Target: minimum direct gap of CdSe (zinc blende) at 1.274 eV ± 0.009 eV. Variable: pressure. Method G0W0@PBE, program VASP. Structures relaxed beforehand with PBEsol. Runs are available only at 0, 1, 2, 3 and 4 GPa.

Initial setting 4 GPa, result 1.453 eV. Result of the first run is above the target. That run already sat at the limit of the range, so the search can only move one way. 3 GPa gives 1.414 eV. Estimate by straight line: -0.6 GPa. Next run at 0 GPa: 1.278 eV. That meets the tolerance. No further runs needed.